**Finding a crystal with a set phonon-limited resistivity at 300 K among crystals of space group Pmm2**

Goal: find, among 10 crystals of space group Pmm2, a crystal whose phonon-limited resistivity at 300 K is 22.97 μΩ cm give or take 1.00 μΩ cm. Method: r2SCAN, code: unnamed code, one crystal per run. The table below lists the Drude plasma energy of each candidate, taken from earlier calculations.

```
candidate  Drude plasma energy (eV)
TaNbCN                          4.6
Ni2SiGe                         5.3
WMoC2                           3.6
TiTaCN                          3.8
AgAu3                           8.4
TiNbN2                          3.9
NiPdSi2                         5.3
InAu3                           7.7
PtRhMo2                         6.1
AgPtMo2                         4.7
```

Earlier results for crystals of space group Pmm2 show that those with a higher Drude plasma energy mostly have a lower phonon-limited resistivity at 300 K. We use this to guide the choice among the candidates. For TiNbN2, the first candidate, the phonon-limited resistivity at 300 K is 36.23 μΩ cm. That is too high, so next we take a crystal with a higher Drude plasma energy: AgPtMo2, whose Drude plasma energy is 4.7 eV. It gives 22.35 μΩ cm. This is close enough to the target of 22.97 μΩ cm, and the search ends with this crystal after two runs.